For a set of 15 films that contain oxygen, a candidate with an ionisation energy of 6.8 eV, within 0.2 eV, was sought. The calculations were performed with Quantum ESPRESSO 7.5 and PBEsol, one candidate at a time.

Earlier calculations provide the mean nearest-neighbour distance for every candidate. These values are given below.

```
candidate,crystal structure,film,mean nearest-neighbour distance (Å)
BaLa2HfO6(001),P2_1/c,8.7 Å,2.1708
Mg2ZnCdO4(110),P4mm,6.6 Å,2.1005
ZrTiO4(100),Pmn2_1,5.8 Å,1.8393
Ag2O(111),Pn-3m,5.4 Å,2.0458
Bi2TeO2(101),I4/mmm,7.6 Å,2.3616
AlPO4(110),C222_1,10.2 Å,1.5784
HfMoO5(010),Cm,3.8 Å,1.8491
Cu2O(111),Pn-3m,7.3 Å,1.8300
Sc2TaNbO8(001),Immm,10.3 Å,1.9731
HfTiO4(100),Pmn2_1,7.8 Å,1.8456
V2SO4(010),–,"12 Å, S at the surface",1.7420
ScGaHgO4(11-20),R3m,6.7 Å,1.9636
SiO2(110),I-42d,8.8 Å,1.5922
SrCaTi2O6(100),I-42m,10.8 Å,1.9738
LaClO(100),P4/nmm,8.1 Å,2.5226
```

Among films that contain oxygen, a larger mean nearest-neighbour distance has been found in earlier results to go mostly with a lower ionisation energy, and the selection was guided accordingly.

The first candidate was Bi2TeO2(101), for which an ionisation energy of 4.1 eV was obtained. This result is too low, so a crystal with a smaller mean nearest-neighbour distance was chosen next: HfMoO5(010), whose mean nearest-neighbour distance is 1.8491 Å. It gave 6.8 eV. Since this result lies within the tolerance, the search was concluded with this crystal.